The aim is to find, among 8 crystals of space group P-43m, one with a Debye temperature of 205 K, within 10 K. Candidates are calculated one after the other with PBEsol in VASP 6.6.1.

Previous calculations provide the following mean nearest-neighbour distance for the candidates.

| candidate | mean nearest-neighbour distance (Å) |
|---|---|
| Ti4Ni4SiGe3 | 2.40 |
| Hg4TeS3 | 2.60 |
| Zn4SO3 | 2.04 |
| Cs4SnS4 | 2.89 |
| ZnCd3S4 | 2.41 |
| Si3Ge5 | 2.41 |
| GaIn3P4 | 2.44 |
| Si7Sn | 2.39 |

Previous results on crystals of space group P-43m indicate that the Debye temperature is mostly lower when the mean nearest-neighbour distance is larger. This trend directs the search.

1. For Cs4SnS4, the first candidate, the Debye temperature is 135 K.
2. Too low. A crystal with a smaller mean nearest-neighbour distance is chosen, Hg4TeS3 (2.60 Å), and gives 149 K.
3. This is too low, so the next candidate has a smaller mean nearest-neighbour distance: GaIn3P4, with 2.44 Å. It gives 321 K.

No match was found in this search. Based on the computed values and the rule used to pick candidates, the crystal sought should have its mean nearest-neighbour distance between 2.44 Å and 2.60 Å. The untried candidates all lie outside this range. Hg4TeS3 came closest, with 149 K.